Target volume per atom for TiPtGe (half-Heusler): scan of share of Pt replaced by Pd

Sought: the share of Pt replaced by Pd at which TiPtGe (half-Heusler) has a volume per atom of 17.84 Å³, within 0.01 Å³. Calculations with PET-OMat-S in UPET 0.3.1. Of all settings, only 0, 25, 50, 75 and 100 % can be used for runs.

Starting at 75 %, the result is 17.70 Å³. The result is too low, but a single run does not give the direction. At 100 %: 17.63 Å³. By a straight line through the last two runs, the target lies at about 25 %. Run at 25 %, the nearest available: 17.84 Å³. The search is complete after three runs, as this result lies within tolerance.